**Selecting from crystals that contain potassium by density**

Which of 14 crystals that contain potassium has a density of 3.30 g/cm³, within 0.10 g/cm³? To find out, we calculate the density of one candidate after another with LDA in CP2K 2026.2. Each candidate's mean atomic mass, which is known beforehand, is given below.

\begin{tabular}{lr}
\hline
candidate & mean atomic mass (u) \\
\hline
KTiPCl (R3m) & 38.3 \\
KAg2AsO4 (I-42m) & 49.2 \\
KTiPBr (R3m) & 49.5 \\
KYS2 (R-3m) & 48.0 \\
KSnP (P6\_3mc) & 62.9 \\
K2CdCl2F2 (P4/mmm) & 42.8 \\
KTiPI (R3m) & 61.2 \\
KIn9Co2 (P6/mmm) & 99.2 \\
K2InAgBr6 (Fm-3m) & 78.0 \\
RbKAl2Br8 (Cmmm) & 68.1 \\
KZnSb (P6\_3mc) & 75.4 \\
KAg2SbTe4 (I-42m) & 110.9 \\
RbKTe (half-Heusler) & 84.1 \\
CsKSe (half-Heusler) & 83.7 \\
\hline
\end{tabular}

The choice of candidates is guided by earlier results for crystals that contain potassium, in which a higher mean atomic mass mostly came with a higher density.

We start with KTiPI, which gives 4.07 g/cm³. This is too high, so a crystal with a lower mean atomic mass is next: KYS2, whose mean atomic mass is 48.0 u. It gives 3.32 g/cm³. This crystal is the one sought, and the search ends with two runs in total.